Which of these 10 crystals that contain oxygen has an effective hole mass of 0.44 mₑ, within 0.02 mₑ? We find out by calculating one candidate after another with LDA+U in VASP. Structure relaxation was done separately, with r2SCAN. The table lists the minimum direct gap of every candidate, taken from earlier calculations.

```
candidate  structure  minimum direct gap (eV)
ZrHfO4          R-3m                    3.522
MgZnO2          R-3m                    2.755
HfTiPb2O6     P4/mmm                    1.970
Mg2TiGeO6       C2/m                    2.721
HfSnO4          R-3m                    2.704
HfGeO4          C2/m                    3.833
MgZn2CdO4        R3m                    0.672
HfTiO4          R-3m                    2.413
SrMgO2          Cmcm                    3.532
HfSiO4          R-3m                    1.568
```

For crystals that contain oxygen, earlier results point one way: a larger minimum direct gap mostly comes with a larger effective hole mass. The choice of candidate follows this.

1. Starting with SrMgO2, we get an effective hole mass of 1.16 mₑ.
2. Since that is too high, we pick a crystal with a smaller minimum direct gap, namely HfTiPb2O6 at 1.970 eV. It gives 0.43 mₑ.

That matches the target of 0.44 mₑ, so this crystal is the one, found after two runs.